The target is a volume per atom of 10.624 Å³ for ZrHf2NbO8 (Pmm2), within 0.030 Å³, and the variable to adjust is the biaxial strain in the (010) plane. Each run was a calculation with LDA in VASP. Only a fixed set of settings was available for the calculations, namely -2.4, -1.2, 0, +1.2 and +2.4 %, so the answer has to be one of these.

I started at -2.4 %, which gives 10.164 Å³. It is known that stretching a crystal usually gives it more volume. As the result up to this point was too low, this pointed towards 0 %, which gave 10.472 Å³.

The last two runs, joined by a straight line, point to about +1.2 %. At +1.2 %, the closest setting to that, the value is 10.628 Å³. As this falls within the tolerance, no further runs were needed.